We want to find the pressure at which WMoTe4 (Cm) has a change in volume per atom of -3.4 %, give or take 0.2 %. To get there, we run PET-OMat-S+D3(BJ) in UPET. The runs are limited to 1, 2, 3 and 4 GPa, with nothing in between.

First try: 3 GPa, which gives -4.9 %. We're under the target. To see which way things go, we try 4 GPa, and that gives -6.2 %. A linear estimate based on the last two runs says about 1.8 GPa. The nearest setting we have is 2 GPa, giving -3.5 %. That's within the tolerance of the target, so we can stop here.